## Finding the thickness of a film with (010) faces that gives ZrNi (Cmcm) a chosen density of states near the Fermi level

We want the density of states near the Fermi level of ZrNi (Cmcm) to come to 0.881 states/eV per atom, give or take 0.008 states/eV per atom, by changing the thickness of a film with (010) faces. Each run is a calculation with PBEsol in VASP 6.6.1. Only the following settings are available for runs: 4.9, 9.9, 14.8 and 19.7 Å.

We begin at 4.9 Å and obtain 1.035 states/eV per atom. The result at the extreme setting exceeds the target, which leaves settings on a single side. Of these, 9.9 Å is the next to run, and it returns 0.906 states/eV per atom. The last step went the right way but not far enough, so we go further, to 19.7 Å. This gives 0.849 states/eV per atom. Since the target falls between the values at 9.9 Å and 19.7 Å, the next run is at 14.8 Å, in between. The result is 0.886 states/eV per atom. Since this is within the tolerance, the search is finished after four runs.

The following table gathers each run mentioned above, arranged in the order in which it was made.

```
thickness (Å)	DOS within 0.2 eV of the Fermi level (states/eV per atom)
4.9	1.035
9.9	0.906
19.7	0.849
14.8	0.886
```